Locating a crystal with a given minimum direct gap among crystals that contain bismuth

In this exercise, the minimum direct gap of 11 crystals that contain bismuth is calculated one candidate at a time, using PBE0@PBE in GPAW 26.7.0, until one comes within 0.10 eV of 4.44 eV. The geometries come from an earlier relaxation with r2SCAN+D3(BJ). The mean atomic mass needs no calculation, as it is known for all candidates. It is shown in the table below.

```
candidate            mean atomic mass (u)
Bi2Sb4Te3Se6 (C2/m)                   117
AuBiCl4 (Cmmm)                         91
Bi2Se3 (R-3m)                         131
BiClO (P4/nmm)                         87
Bi2As4Te8Se (Cm)                      121
Y2Bi2Te3Se3 (Cm)                      122
Hg3Bi2S2Cl8 (C2/m)                     91
BiTeI (P6_3mc)                        154
Cd3Bi2S2Cl8 (C2/m)                     74
AuBiF4 (Cmmm)                          80
Zn3Bi2S2Cl8 (C2/m)                     64
```

Previous work on crystals that contain bismuth shows that a higher mean atomic mass mostly comes with a smaller minimum direct gap, which gives us a sensible order in which to try the candidates.

First, Bi2Se3 is calculated, giving a minimum direct gap of 1.26 eV.

This is too low, so the next candidate should have a lower mean atomic mass: Zn3Bi2S2Cl8, with 64 u. It gives 4.48 eV.

The target of 4.44 eV is met within the tolerance, so this is the crystal we wanted.